# MnSi (P2_13): search over share of Si replaced by Ge for a target volume per atom

I am searching for the share of Si replaced by Ge that brings the volume per atom of MnSi (P2_13) to 12.13 Å³, within 0.08 Å³. Each run is a PBEsol calculation in the unnamed plane-wave code. The settings open to me are 0, 25, 50, 75 and 100 %, and nothing else.

The first run, at 100 %, gives 12.81 Å³.

My starting point was already at the end of the range, and the result there was too high. That leaves only one direction to go, so the next run was 50 %, which gave 11.82 Å³.

Drawing a straight line through the last two points puts the target near 66 %. At 75 %, the nearest available, the result is 12.14 Å³.

This is within tolerance, so the search ends after three runs.